Target: an elastic constant C12 of 137.76 GPa (tolerance 5.00 GPa) among 12 crystals of three elements. I run SevenNet-l3i5+D3(BJ) in SevenNet on one candidate after another.

The volume per atom of every candidate is known from earlier calculations. I list them here.

```
candidate,structure,volume per atom (Å³)
GaIn4N5,I-4,14.9
LaScF6,P-3m1,14.8
TiSnO3,P4mm,13.3
Al2SeS,R3m,22.7
In2CS,R3m,20.7
MgCdTe2,I-42d,33.8
NaSbSe2,R-3m,24.9
AlIn2Sb3,P3m1,33.0
LuScO3,R-3c,13.1
YGaO3,R32,12.2
LuScO3,R3m,13.1
ScAl3O6,R3,9.3
```

My choice follows earlier results for crystals of three elements, in which a larger volume per atom mostly came with a lower elastic constant C12.

I start with TiSnO3: 70.72 GPa. That is below the target. I move to a smaller volume per atom and take YGaO3 (12.2 Å³), which gives 141.25 GPa. It matches 137.76 GPa within the tolerance, so this is the crystal I wanted.